**The mean nearest-neighbour distance of crystals of space group P-43m that contain carbon and the search for a target value**

We want to find which of 12 crystals of space group P-43m that contain carbon has a mean nearest-neighbour distance of 1.73 Å, within 0.02 Å. We calculate the mean nearest-neighbour distance for one candidate at a time with LDA in CP2K 2026.2. Each candidate comes with a known mean atomic mass, listed in the table below.

```
candidate  mean atomic mass (u)
Ge4Sn3C                   82.33
Sn5C3                     78.70
Si4Ge3C                   42.78
Si3C5                     18.04
Si4GeC3                   27.63
SnC7                      25.35
Sn3C5                     52.02
Si3SnC4                   31.38
Si7C                      26.08
Ge5C3                     49.90
Ge7C                      65.05
Si5C3                     22.06
```

Earlier results show a trend for crystals of space group P-43m that contain carbon. When their mean atomic mass is higher, their mean nearest-neighbour distance is mostly larger as well, so I let this guide the choice. For the first candidate, Si4GeC3, we obtain 1.97 Å. To bring the result down, we look for a crystal with a lower mean atomic mass. Si3C5, at 18.04 u, gives 1.72 Å. This matches 1.73 Å within the tolerance, so the search ends here after two runs.